### Tuning the volume per atom of ReSnS4 (P-6m2) through the strain along [1-100] under uniaxial stress

We ask at which strain along [1-100] under uniaxial stress the volume per atom of ReSnS4 (P-6m2) reaches 19.81 Å³ within 0.02 Å³, and answer this with PBE+D3(BJ) calculations in VASP 6.6.1. We compute this quantity only at -3, -1.5, 0, +1.5 and +3 %.

At 0 %, the calculation yields 19.62 Å³.

So far the value is too low. The known trend that stretching a crystal usually gives it more volume points toward +3 %, and the run there produces 19.81 Å³.

The result meets the tolerance, and no further runs are needed.